The aim is to establish, by PET-OMat-S calculations in UPET, the biaxial strain in the (010) plane at which the volume per atom of GaInSbAs (Cm) equals 30.2 Å³ to within 0.1 Å³. Calculations can only be run at the following settings: 0, +1, +2 and +3 %.

Starting at 0 %, the value obtained is 29.9 Å³. Because stretching a crystal usually gives it more volume, a value that is too low points towards +1 %. That setting is run next and yields 30.3 Å³. This is within tolerance of the target, so the search ends after two runs.